Matching a required elastic constant C33 within a set of crystals of space group P-4m2

From 12 crystals of space group P-4m2, a crystal is to be identified whose elastic constant C33 is 278.51 GPa, within 9.00 GPa. The elastic constant C33 is obtained one candidate at a time from SevenNet-l3i5 calculations in SevenNet 0.13.0.

For each candidate, the volume per atom has already been calculated. The values are as follows.

```
candidate    volume per atom (Å³)
NiPt2IrGe2                   14.9
In2SbAs                      33.0
AlGa3Sb2As2                  26.8
NiIrRu2Ge2                   14.1
GaTlSb2                      34.4
GaInAs2                      26.7
GaInBi2                      36.5
Mn2AgAuAs2                   17.6
CdPbP2                       28.4
Nb4Ni3P8                     13.8
LiIn3P2Te2                   30.0
GaInSb2                      33.1
```

Among crystals of space group P-4m2, the elastic constant C33 has in earlier results mostly fallen as the volume per atom rises, and the search is guided accordingly. Starting with GaInSb2, the calculated elastic constant C33 is 46.19 GPa. Since the value is too low, a candidate with a smaller volume per atom is chosen, namely Mn2AgAuAs2 (17.6 Å³). The calculation gives 82.64 GPa. The result lies below the target. The next choice is therefore Nb4Ni3P8, whose volume per atom of 13.8 Å³ is smaller. Its result is 281.16 GPa. The search is thus complete: this crystal meets the requirement within the tolerance.